## Ga2PN (P4/mmm): finding the biaxial strain in the (001) plane that gives the wanted in-plane stress

The task: find the biaxial strain in the (001) plane at which Ga2PN (P4/mmm) has an in-plane stress of −7.8 GPa, within 0.7 GPa. We use PET-OMAD-S in UPET 0.3.1 for each run. The calculations can be done at -2.4, -1.2, +1.2 and +2.4 %. No other settings are available.

At +1.2 %, the first run gives 3.0 GPa. With the value too high, we look to what we know: more stretching needs more tensile stress. This points to −1.2 %, which gives −3.5 GPa. Using a straight line through the last two runs, we expect the target near −2.8 %. The closest setting is −2.4 %, and it gives −7.6 GPa. Good, that is within the tolerance. No more runs are needed.